## Volume per atom across crystals that contain indium

Which of 10 crystals that contain indium has a volume per atom of 21.30 Å³, within 0.30 Å³? Candidates are calculated one at a time with revPBE in SIESTA.

Already available for every candidate is the mean atomic mass, listed here.

\begin{tabular}{lr}
\hline
candidate & mean atomic mass (u) \\
\hline
InPt3 (Cu3Au type) & 175 \\
InAs (zinc blende) & 95 \\
GaInN2 (P3m1) & 53 \\
InCd2N (Cmcm) & 88 \\
GaInO3 (R32) & 47 \\
Y2AlInN4 (Pmm2) & 47 \\
AlIn4Sb2N3 (R3m) & 77 \\
AlGaIn2N4 (P3m1) & 48 \\
YIn2N3 (P-3m1) & 60 \\
AlIn4As2N3 (R3m) & 68 \\
\hline
\end{tabular}

Previous data on crystals that contain indium link a higher mean atomic mass to a larger volume per atom in most cases, and that steers which candidate comes next.

The search starts with YIn2N3, whose volume per atom comes out at 13.96 Å³. With the value too low, InAs comes next for its higher mean atomic mass of 95 u, and it gives 30.82 Å³. The two most recent results, joined by a straight line, point to a mean atomic mass of roughly 75 u. AlIn4Sb2N3, with 77 u, is the nearest remaining candidate, and its calculation gave 21.12 Å³. After three runs, AlIn4Sb2N3 hits the target of 21.30 Å³ with 21.12 Å³.